Adjustment of the volume per atom of ZrHf2TaSe8 (P2/m) through the strain along [010] under uniaxial stress

The question addressed here is which strain along [010] under uniaxial stress yields a volume per atom of 23.10 Å³ for ZrHf2TaSe8 (P2/m), within 0.01 Å³. It is answered by PBE+D3(BJ) calculations in GPAW. The settings accessible to the calculations are restricted to -1, -0.5, 0, +0.5 and +1 %.

The first calculation, at 0 %, gives 23.26 Å³. It is known that stretching a crystal usually gives it more volume. With the value so far too high, −0.5 % was therefore calculated next, giving 23.17 Å³. A linear estimate from the last two runs places the target at about −0.89 %. The calculation is therefore performed at −1 %, the closest available setting, and yields 23.10 Å³. The result therefore agrees with the target of 23.10 Å³ within the tolerance, so no further runs were made. In total, three runs were required.

For reference, the full sequence of runs is provided in the table that follows.

```json
[
  {"strain (%)": 0, "volume per atom (Å³)": 23.26},
  {"strain (%)": -0.5, "volume per atom (Å³)": 23.17},
  {"strain (%)": -1, "volume per atom (Å³)": 23.10}
]
```